9 crystals of space group I4_1md. Looking for a band gap of 2.5 eV (within 0.1 eV). One calculation per candidate, WC in GPAW. Geometry came from an earlier relaxation with r2SCAN, not with the method used here.

Mean atomic mass for all candidates, known beforehand:

```
candidate,mean atomic mass (u)
Ga2TeS2,66
WAs,129
HfSiO4,45
Al2Se3,58
Ga2Se3,75
Ga2TeSe2,85
TaAs,128
NbAs,84
In2Se3,93
```

For crystals of space group I4_1md, a higher mean atomic mass mostly goes with a smaller band gap. That is from earlier results. We use it to pick the next candidate.

1. Run 1 is Ga2TeSe2. Its band gap comes out at 1.7 eV.
2. This is below the target, so a crystal with a lower mean atomic mass is next: Ga2TeS2, with 66 u. It gives 2.1 eV.
3. Linear estimate for mean atomic mass: 47 u. HfSiO4 is closest among those left, with 45 u. Value 3.3 eV.
4. Linear estimate: mean atomic mass near 59 u. Nearest remaining candidate is Al2Se3, at 58 u. Got 2.5 eV.

This is the one. We stop here.